### Search among films that contain silver for a given ionisation energy

Goal: find which of 11 films that contain silver has an ionisation energy of 6.28 eV, within 0.05 eV. The ionisation energy is calculated for one candidate at a time with r2SCAN in VASP 6.6.1. Earlier calculations give the band gap of every candidate:

```
candidate        crystal structure    film  band gap (eV)
GaAgSe2(110)                 I-42d   4.2 Å          2.673
GaInAg2Se4(100)                I-4   6.0 Å          0.968
CdAg2SiTe4(100)              I-42m   6.3 Å          1.769
TlAgTe(010)                   Pnma   7.3 Å          0.905
AgCl(001)                rock salt   5.4 Å          1.876
AgPbAsS3(001)               P2_1/c   7.2 Å          1.625
BaAg2SnS4(010)                I222   7.1 Å          2.049
Ag2O(111)                    Pn-3m  10.9 Å          0.569
AgSbSe(010)                   Pnma   6.4 Å          0.978
Ag2CO3(001)                 P2_1/m   9.8 Å          1.425
AgBr(110)                rock salt  14.0 Å          1.250
```

For films that contain silver, earlier calculations found a higher ionisation energy mostly where the band gap is larger. The next candidate is picked on that basis.

The search begins with CdAg2SiTe4(100), whose ionisation energy is 5.33 eV. That is below the target, so the next candidate should have a larger band gap: GaAgSe2(110), whose band gap is 2.673 eV. It gives 6.29 eV. The search ends here, with this crystal as the answer.